This section concerns the biaxial strain in the (0001) plane needed for the band gap of CdS (wurtzite) to reach 2.077 eV, within a tolerance of 0.010 eV. I ran HSE06 calculations in VASP at successive settings. Before these calculations, I had relaxed all structures with r2SCAN. Calculations can be carried out only at the following settings: 0, +1.5, +3 and +4.5 %.

The initial calculation at 0 % resulted in 2.208 eV.

Starting from an extreme setting gave a value that was too high. With every remaining setting on one side, +3 % was tried next, and the result was 2.078 eV.

This lies within the tolerance around the target of 2.077 eV, so I ended the search after two runs.